The question here is which of 13 films that contain oxygen has an electron affinity of 3.21 eV, within 0.10 eV. The electron affinity is calculated with r2SCAN in the unnamed code, one candidate at a time. All structures were first relaxed with PBEsol and then used as they were.

Earlier calculations give the band gap for every candidate, as listed in the following table.

| candidate | crystal structure | film | band gap (eV) |
|---|---|---|---|
| ScInO3(11-20) | R3c | 8.1 Å | 2.57 |
| ZrTiPb2O6(010) | Amm2 | 16.0 Å | 2.87 |
| Mg3ZnO4(11-20) | R-3m | 4.5 Å | 1.16 |
| CdTiO3(10-11) | R-3 | 17.3 Å | 3.31 |
| Zn3CdO4(11-20) | P3m1 | 4.9 Å | 1.68 |
| HfTiO4(001) | P2/c | 7.6 Å | 2.77 |
| ScZnInO4(11-20) | R3m | 5.1 Å | 2.21 |
| Ta2O5(010) | Pmmn | 19.5 Å | 1.46 |
| TiCrO4(100) | Pmn2_1 | 4.4 Å | 0.34 |
| TiNiO3(0001) | R-3 | 18.1 Å | 0.47 |
| CdSnO3(11-20) | R-3 | 11.0 Å | 1.61 |
| Sc2Si2O7(110) | C2/m | 15.2 Å | 4.67 |
| Ba2LaTaO6(010) | C2/m | 6.0 Å | 2.73 |

In earlier results for films that contain oxygen, the band gap and the electron affinity mostly move in opposite directions, those with a larger band gap having a smaller electron affinity. We follow this trend in choosing.

We begin with TiNiO3(0001), which gives 7.01 eV. The result is too high. Following the rule of thumb, we pick CdTiO3(10-11), which has a larger band gap of 3.31 eV, and obtain 3.12 eV. That settles the search: this crystal is the one that was looked for.